## Target volume per atom of Ba2InAuCl8 (P4mm) and the pressure that yields it

This section determines the pressure that gives Ba2InAuCl8 (P4mm) a volume per atom of 25.8 Å³, within 0.2 Å³, from PBE+D3(BJ) calculations in VASP 6.6.1. The available settings are limited to 0, 0.5, 1 and 2 GPa.

At 0 GPa, the first calculation yields 29.0 Å³. The current value is too high. Since pressure lowers the volume per atom, the next run uses 0.5 GPa and gives 28.3 Å³.

A straight line through the last two runs reaches the target at about 2.29 GPa. The nearest available setting is 2 GPa, which gives 25.7 Å³. This lies within the tolerance of the target, and the search ends here.